**Biaxial strain in the (110) plane required for a given minimum direct gap of Ba2TiSnO6 (P4/mmm)**

The target is a minimum direct gap of 2.940 eV for Ba2TiSnO6 (P4/mmm), to within 0.005 eV. The setting varied is biaxial strain in the (110) plane, and each run uses PBEsol in VASP 6.6.1. Calculations are available only at the following settings: -2, -1, 0, +1 and +2 %.

At 0 %, the starting point, the result is 2.925 eV. This is too low. A single run does not show which way to go, so a second run is made at +1 %. It gives 2.829 eV. The last step went the wrong way, so the next run is on the other side, at -1 %. It gives 2.938 eV. Here the result is close enough to 2.940 eV to fall within the tolerance, which ends the search.